### Solving for pressure: the lattice parameter b of AlInSbP (Pmm2)

Which pressure yields a lattice parameter b of 4.221 Å (within 0.002 Å) for AlInSbP (Pmm2)? We answer with PBEsol calculations in GPAW. Runs are possible at 0, 0.5, 1 and 2 GPa, and at no other setting.

A first run at 0 GPa returns 4.263 Å.

The current result is too high. We use the fact that pressure usually shortens the lattice parameters and choose 0.5 GPa as the next setting. This run gives 4.252 Å.

A straight line through the last two runs reaches the target at about 1.91 GPa. The nearest available setting, 2 GPa, gives 4.222 Å.

With this run the target 4.221 Å is met within the tolerance. The search is complete after three runs.